# Search over share of Ba replaced by Sr for a target mean nearest-neighbour distance in BaTe (rock salt)

The following runs, performed with PBEsol in VASP, seek the share of Ba replaced by Sr that brings the mean nearest-neighbour distance of BaTe (rock salt) to 3.36 Å, with a tolerance of 0.01 Å. Calculations are available only at the following settings: 0, 25, 50, 75 and 100 %.

A first calculation at 0 % returns 3.47 Å. At the extreme setting used first, the value was too high. This leaves only the settings on one side to be tried. The run at 25 % gives 3.44 Å. Linear estimation from the two latest results suggests a setting of about 92 %. The nearest one available, 100 %, returns 3.31 Å. A straight line through the last two runs reaches the target at about 71 %. The nearest available setting is 75 %, which gives 3.35 Å. With this result inside the tolerance, the search is complete after four runs.